# Finding the share of Ga replaced by In that gives AlGaAsP (R3m) a chosen lattice parameter c

At which share of Ga replaced by In does the lattice parameter c of AlGaAsP (R3m) equal 7.0545 Å, within 0.0100 Å? Calculations with PBEsol in Quantum ESPRESSO settle it. Settings are fixed in advance. They are 0, 33.3, 66.7 and 100 %, and runs are possible at these only.

The opening run uses 33.3 %. It yields 6.8834 Å.

The value is too low. With only one run, the right direction is unclear. The second run, at 100 %, gives 7.0580 Å.

That is close enough to 7.0545 Å. No further runs are needed.